Here we search among 11 crystals that contain germanium for a longitudinal speed of sound of 4.1 km/s. A result within 0.2 km/s counts as a match. We calculate the candidates one after another with MACE-MPA-0 in MACE 0.3.16.

Earlier calculations give us the mean nearest-neighbour distance of every candidate. These values are collected in the following table.

| candidate | mean nearest-neighbour distance (Å) |
|---|---|
| Si6GeSnC6 (R3m) | 1.95 |
| ZrHfSiGeO8 (P2) | 1.80 |
| Si5Ge2Sn2C (Cm) | 2.25 |
| Pd2PtRuGe4 (Pm) | 2.50 |
| ZrGeO4 (P2/c) | 1.93 |
| Na4GeO3 (Cc) | 2.10 |
| SiGe8Sn3 (P31m) | 2.52 |
| Ti2GeSnO8 (Cmm2) | 1.95 |
| Ni2Ru5Si2Ge2 (P3m1) | 2.46 |
| VGeO4 (Cmmm) | 1.93 |
| Ge5Sn7 (P3m1) | 2.66 |

Let us use what is already known about crystals that contain germanium. For these crystals, earlier results show that a larger mean nearest-neighbour distance mostly comes with a lower longitudinal speed of sound, and this helps us decide which candidate to try.

1. We begin the search with Ni2Ru5Si2Ge2. The result is 5.4 km/s.
2. To bring the value down, a crystal with a larger mean nearest-neighbour distance is needed. Ge5Sn7, with a mean nearest-neighbour distance of 2.66 Å, gives 3.4 km/s.
3. The last two results define a straight line, and that line meets the target at a mean nearest-neighbour distance of about 2.59 Å. Of the remaining candidates, SiGe8Sn3, with 2.52 Å, is the best match. It gives 4.5 km/s.

The search has now run its course without finding the crystal it was looking for. Based on the results and the rule we followed, the mean nearest-neighbour distance of that crystal should lie between 2.52 Å and 2.66 Å. The remaining candidates all lie outside this range. For reference, the closest result was that of SiGe8Sn3, at 4.5 km/s.